At which biaxial strain in the (0001) plane does the mean nearest-neighbour distance of SiGe6Sn5 (P31m) reach 2.5892 Å, within 0.0020 Å? Calculations with PBE in GPAW can answer this. Runs were possible at a fixed set of settings only. These were -1, 0, +1 and +2 %.

The search begins at 0 %, with a result of 2.5753 Å. It is known that stretching a crystal usually moves its atoms apart. With the value too low, the search turns to +1 %. The result there is 2.5884 Å. That meets the target of 2.5892 Å, so the search is over.